**Band gap of MgO (rock salt) as a function of biaxial strain in the (110) plane**

The task for MgO (rock salt) is to find the biaxial strain in the (110) plane that brings its band gap to 4.5 eV, within 0.1 eV, using LDA calculations in VASP. Runs can be done at 0, +1.2, +2.4 and +3.6 % only.

First run at +3.6 %: 4.3 eV.

Since the opening run already used the extreme setting and fell short, the search can only move one way from here. Running +1.2 % next: 4.8 eV.

A straight line through the last two runs reaches the target near +2.6 %. The nearest available setting is +2.4 %, which gives 4.5 eV.

This meets the tolerance. Search finished.